This memo tracks a search on W2MoSnTe4Se4 (Cm). The biaxial strain in the (100) plane is varied until the volume per atom is 25.0 Å³ within 0.1 Å³. All runs use rev-vdW-DF2 in VASP. Results can be obtained only for -1, 0, +1 and +2 %.

First run, at 0 %: 24.7 Å³.

Current result: too low. From physics, stretching a crystal usually gives it more volume. So the search moves to +2 %. Result: 25.4 Å³.

The last two points, joined by a straight line, hit the target near +0.9 %. Next run: +1 %. Result: 25.0 Å³.

This is within the tolerance. The search ends after three runs.

The table gives every run described above, in order of execution.

<table>
<tr><th>strain (%)</th><th>volume per atom (Å³)</th></tr>
<tr><td>0</td><td>24.7</td></tr>
<tr><td>2</td><td>25.4</td></tr>
<tr><td>1</td><td>25.0</td></tr>
</table>